Which thickness of a film with (001) faces gives the wanted density of states near the Fermi level for TiNiSi (Pnma)

For TiNiSi (Pnma), I need the thickness of a film with (001) faces that brings the density of states near the Fermi level to 1.16 states/eV per atom, within 0.02 states/eV per atom. The runs use PBE in SIESTA. Runs are possible at 3.5, 7, 10.5 and 14.1 Å only.

Starting point 10.5 Å. Result: 0.83 states/eV per atom.
That is below the target. I cannot yet tell the direction, so I run 7 Å as well. Result: 1.03 states/eV per atom.
Still short of the target. I move further, to 3.5 Å: 1.16 states/eV per atom.
This result is within the tolerance, so no further runs are needed.

The runs described above, in the order they were made:

| thickness (Å) | DOS within 0.2 eV of the Fermi level (states/eV per atom) |
|---|---|
| 10.5 | 0.83 |
| 7 | 1.03 |
| 3.5 | 1.16 |